Finding a set lattice thermal conductivity at 300 K among crystals that contain silicon

Target: a lattice thermal conductivity at 300 K of 57 W/(m K), within 2 W/(m K). Candidates: 12 crystals that contain silicon. Each is calculated in turn with PBEsol in VASP 6.6.1. Transverse speed of sound for each candidate, from earlier calculations:

```
candidate,structure,transverse speed of sound (km/s)
AuSi2P3,Imm2,3.01
Mg2SiO4,spinel,5.79
Si3Ge,R3m,4.35
Si2Ge,I4_1/amd,4.15
Si3Sn,R3m,3.52
HfPtSi,half-Heusler,2.43
HfNiSi,half-Heusler,3.18
Si7Ge,I-42m,4.70
Si7SnC8,F-43m,6.48
ZrPdSi,half-Heusler,3.02
Si9Ge,I-4,4.78
TiPtSi,half-Heusler,2.86
```

The choice follows a trend seen in earlier results for crystals that contain silicon. There, a higher transverse speed of sound mostly means a higher lattice thermal conductivity at 300 K. Starting with ZrPdSi gives a lattice thermal conductivity at 300 K of 26 W/(m K). Below the target. A higher transverse speed of sound is needed, so Si2Ge comes next, with 4.15 km/s. Its result is 58 W/(m K). This is the crystal searched for. The search ends.